Calculations with LDA in SIESTA are used to find the pressure at which the volume per atom of InAuPd2 (Heusler) comes to 15.345 Å³, allowing a deviation of 0.080 Å³. Only the settings 0, 2.5, 5 and 10 GPa are accessible to calculation.

The search begins at 10 GPa, where the value obtained is 15.201 Å³. The next run uses 5 GPa and gives 15.576 Å³. This setting was chosen because the value so far was too low, and pressure lowers the volume per atom. The target of 15.345 Å³ lies between the results for the neighbouring settings 5 GPa and 10 GPa, but neither result is within the tolerance. The closer of the two is 10 GPa, with 15.201 Å³. A straight line between the two results reaches the target at about 8.1 GPa.